Here we search 9 crystals that contain arsenic for a Young's modulus of 81.8 GPa, allowing 2.0 GPa. The calculations use PBEsol in the unnamed plane-wave code and treat one candidate at a time. Before starting, it helps to recall the volume per atom of the candidates, known from earlier calculations:

| candidate | volume per atom (Å³) |
|---|---|
| AlIn3BiAs3 (Amm2) | 28.976 |
| Al2In3As5 (Imm2) | 25.849 |
| Ga3InAs2N2 (P3m1) | 17.594 |
| Al2GaB2As5 (Imm2) | 18.771 |
| Al2Ga4Sb3As3 (P3m1) | 25.637 |
| Ga5AsP4 (I-4) | 20.581 |
| Zn3Al3SbAs2Se3 (Cm) | 23.609 |
| AlGa2AsN2 (C222_1) | 14.244 |
| Al3Sb2As (P3m1) | 26.987 |

Earlier results for crystals that contain arsenic show that those with a larger volume per atom mostly have a lower Young's modulus. We use this to guide the choice of candidates.

1. Our starting candidate is Ga5AsP4. Its Young's modulus turns out to be 126.7 GPa.
2. The result is above the target. We therefore choose a candidate with a larger volume per atom, namely Al3Sb2As at 26.987 Å³, and obtain 77.7 GPa.
3. A linear estimate gives a volume per atom of about 26.451 Å³. Among the remaining candidates, Al2In3As5 comes closest at 25.849 Å³. It gives 80.3 GPa.

Since this falls within the tolerance, this crystal is the answer, found after three runs.